# Density of crystals of three elements and selection of a candidate

A crystal with a density of 5.48 g/cm³, within a tolerance of 0.10 g/cm³, is sought among 11 crystals of three elements. Calculations are performed one crystal at a time, with MACE-MPA-0+D3(BJ) in MACE 0.3.16.

The mean atomic mass of each candidate is already known and is listed below.

```
candidate  structure  mean atomic mass (u)
Ga2InAs3        C222                    80
ZnCu2O4     I4_1/amd                    37
ZnSnO2          P4mm                    54
HfGeO4         F-43m                    53
AlIn2Sb3        P3m1                   104
W3MoSe8        P-6m2                   107
LaLuO3          Pnma                    72
W2SeS3         P-3m1                    90
ScInN2           R3m                    47
HgCdSe2           Cm                   118
BiSb3Te6          Pm                   134
```

For crystals of three elements, earlier results indicate that the density is mostly higher where the mean atomic mass is higher. The candidates are chosen on this basis.

A first calculation for HgCdSe2 gave a density of 6.66 g/cm³. Since the value was above the target, W2SeS3 was tried next, with a lower mean atomic mass of 90 u. The result was 8.13 g/cm³. This step, with W2SeS3, went the wrong way despite the rule of thumb, and the mean atomic mass alone clearly does not settle the matter. The search is continued. To bring the value down, the search moved to a lower mean atomic mass: ZnCu2O4, with 37 u, gave 5.38 g/cm³. The result lies within the tolerance, and the crystal is taken as the one that was looked for.